# Searching crystals that contain thallium for a chosen volume per atom

The task is to find, among 12 crystals that contain thallium, one with a volume per atom of 21.498 Å³, give or take 0.600 Å³. Each candidate is calculated in turn with PET-MAD-S 1.6 in UPET.

The following table lists the known mean atomic mass of each candidate:

```
candidate           mean atomic mass (u)
TlBi (R-3m)                       206.68
Mg10Al3Tl (Cm)                     37.74
Sc2Tl (P6_3/mmc)                   98.10
AlTlCu2SeS3 (P1)                   66.70
NaTlPb2I6 (P4/mmm)                140.32
ZrZnTl2S4 (C2/m)                   86.70
HfTl2As2S6 (P-3)                   84.50
TlAgS2 (I-42d)                     94.09
KTlBr2 (P-3m1)                    100.82
InTlSe2 (I4/mcm)                  119.29
Mg2AlTlBr8 (Cmmm)                  76.60
KAl2TlCl8 (Cmmm)                   48.42
```

Earlier results for crystals that contain thallium show a pattern. Those with a higher mean atomic mass mostly have a larger volume per atom. That helps steer the search. The first calculation is for Sc2Tl. It yields 23.158 Å³. That is too high, so the next candidate should have a lower mean atomic mass. The choice is ZrZnTl2S4, whose mean atomic mass is 86.70 u. It gives 23.343 Å³. Against expectation, the result for ZrZnTl2S4 drifts away from the target. So the mean atomic mass is only part of the picture. The search carries on. A lower mean atomic mass should lower the result. Candidate Mg2AlTlBr8 (76.60 u) gives 29.617 Å³. The guide misleads here. The result for Mg2AlTlBr8 moved away from the target, showing that the mean atomic mass is not everything. We keep going. Because the last result is too high, Mg10Al3Tl is chosen next for its lower mean atomic mass, 37.74 u. It yields 21.556 Å³. The result falls within the tolerance. This is the crystal the search set out to find.